At what strain along [010] under uniaxial stress does the volume per atom of MgCd2SnO4 (Amm2) come to 14.76 Å³, within 0.01 Å³? Calculations with r2SCAN+D3(BJ) in VASP provide the answer. Only a fixed set of settings could be run, namely -2, -1, 0, +1 and +2 %.

My first calculation was made at 0 % and gave 14.83 Å³. The last result was too high, and because stretching a crystal usually gives it more volume, the following run used -2 %. It returned 14.68 Å³. A linear estimate from the last two results puts the target near -0.9 %. I used the closest available setting, -1 %, which gave 14.76 Å³. The result meets the target of 14.76 Å³ within the tolerance, which ended the search after three runs.